For GaN (wurtzite), the aim is a band gap of 3.140 eV, within 0.030 eV, by adjusting the biaxial strain in the (0001) plane. Each run is calculated with G0W0@PBE in VASP. The calculations start from structures relaxed earlier with PBEsol. Runs could be performed at 0, +1, +2 and +3 % and at no other settings.

The first run, at +2 %, gives 2.796 eV.

The value falls short of the target, and the way to go is not yet known. A run at +1 % gives 2.971 eV.

Drawn through the last two runs, a straight line meets the target at about 0.0 %. The next run is at 0 %, the nearest setting, and gives 3.130 eV.

The search thus ends after three runs, the target of 3.140 eV being met within the tolerance.